# Setting the volume per atom of CoRuSi2 (P4/mmm) by varying the pressure

We determine the pressure at which CoRuSi2 (P4/mmm) has a volume per atom of 11.186 Å³. The tolerance is 0.020 Å³. Calculations use PBEsol as implemented in GPAW. Calculations are available only at 0, 3, 6, 9 and 12 GPa.

We start at 0 GPa. This gives 11.495 Å³. The result to date is too high. The next step follows from the fact that pressure lowers the volume per atom. Setting 3 GPa gives 11.363 Å³. A straight line through the last two runs reaches the target near 7.0 GPa. The nearest available setting is 6 GPa. It gives 11.238 Å³. The direction is correct and the distance is not yet sufficient. A run at 12 GPa returns 11.008 Å³. The values at 6 GPa and 12 GPa lie on either side of the target. A run at 9 GPa in between yields 11.120 Å³. The search ends without a setting inside the tolerance. The target, 11.186 Å³, falls between the results of the neighbours 6 GPa and 9 GPa. Of these, 6 GPa is closer, at 11.238 Å³. A linear estimate places the target at about 7.3 GPa.